Which of 9 crystals of space group Pm-3m that contain germanium has a maximum zone-centre phonon frequency without LO shift of 475 cm⁻¹, within 10 cm⁻¹? The maximum zone-centre phonon frequency without LO shift is calculated for one candidate at a time with PBEsol in VASP 6.6.1.

Earlier calculations give the bulk modulus of each candidate:

| candidate | bulk modulus (GPa) |
|---|---|
| Ti3AlGe | 97.2 |
| Ti3InGe | 95.0 |
| Ca3GeN | 60.2 |
| Ba3GeO4 | 84.1 |
| Sc3GeSn | 67.2 |
| Ba3GeTe4 | 33.9 |
| Ba3GeS4 | 49.1 |
| Ca3GeO | 63.2 |
| Ba3GeSe4 | 42.5 |

Previous work on crystals of space group Pm-3m that contain germanium shows that their bulk moduli and maximum zone-centre phonon frequencies without LO shift mostly increase together, which guides the selection.

First comes Ba3GeTe4, whose maximum zone-centre phonon frequency without LO shift is 126 cm⁻¹.

The result is below the target. We turn to Ti3AlGe, whose bulk modulus is higher at 97.2 GPa, and obtain 496 cm⁻¹.

A straight line through the last two results puts the target at a bulk modulus of about 93.6 GPa. Of the remaining candidates, Ti3InGe comes nearest, with 95.0 GPa, and it gives 479 cm⁻¹.

That settles the search: this crystal is the one wanted.